Goal: a volume per atom of 14.84 Å³, to within 0.20 Å³. The candidates are 11 crystals of space group P4/mmm that contain oxygen. r2SCAN calculations in the unnamed code are run for one at a time.

We already have the mean atomic mass for all candidates:

| candidate | mean atomic mass (u) |
|---|---|
| Ba3Zr2HfO9 | 61 |
| NaLaPb2O6 | 67 |
| SrHfAl2O6 | 42 |
| SrZrTi2O6 | 37 |
| HfTiGe2O6 | 47 |
| BaCaMn2O6 | 38 |
| SrZrAl2O6 | 33 |
| ZrGeO4 | 38 |
| Na2TaNbO6 | 42 |
| Sr2HfTiO6 | 50 |
| HfTiCO | 64 |

Among crystals of space group P4/mmm that contain oxygen, a higher mean atomic mass mostly goes with a larger volume per atom. Earlier results show this. We use it to pick the next candidate.

1. Candidate one is HfTiGe2O6. Its calculated volume per atom is 12.58 Å³.
2. This falls short. A higher mean atomic mass should help, so Ba3Zr2HfO9 is tried. Its mean atomic mass is 61 u, its result 14.77 Å³.

This is within the tolerance. It is the crystal we were looking for.